### Finding the biaxial strain in the (0001) plane at which SiSn7 (P3m1) reaches a chosen density

The aim here is to find the biaxial strain in the (0001) plane at which the density of SiSn7 (P3m1) reaches 5.27 g/cm³, within 0.01 g/cm³. This is done with calculations using r2SCAN in GPAW. No settings other than -1.5, -0.75, 0, +0.75 and +1.5 % can be used in the calculations.

A first run is made at 0 %, and it gives 5.39 g/cm³. At this stage the value is too high. Since stretching a crystal usually lowers its density, the search moved to +0.75 %, and the calculation there gave 5.33 g/cm³. A straight line through the last two runs reaches the target at about +1.50 %. The nearest setting available is +1.5 %, which gives 5.27 g/cm³. The result is within the tolerance, so the search is complete after three runs.